Which of 10 crystals that contain sulfur had a Grüneisen parameter of 0.9, within 0.1? We calculated one candidate after another with PBE in Quantum ESPRESSO.

From earlier calculations, the candidates had the following values of formation energy:

```
candidate     structure  formation energy (eV/atom)
ZnS         zinc blende                     −0.8153
BeS         zinc blende                     −1.0769
Sc4SN3            Pm-3m                     −1.6858
SrS           rock salt                     −2.1699
Rb2S       antifluorite                     −1.0236
BaS           rock salt                     −2.1207
YS            rock salt                     −2.0316
LaS           rock salt                     −2.1795
CaPbS2           P4/mmm                     −1.3490
Li2S       antifluorite                     −1.3604
```

We relied on a trend seen earlier for crystals that contain sulfur, where those with a higher formation energy mostly had a smaller Grüneisen parameter.

For the first candidate, LaS, the Grüneisen parameter came out as 1.7. To bring the value down, we picked Li2S, with a higher formation energy of −1.3604 eV/atom, and obtained 1.3. This was too high, so the next candidate had a higher formation energy: BeS, at −1.0769 eV/atom. It gave 0.9. This was the crystal the search had been looking for, found after three runs.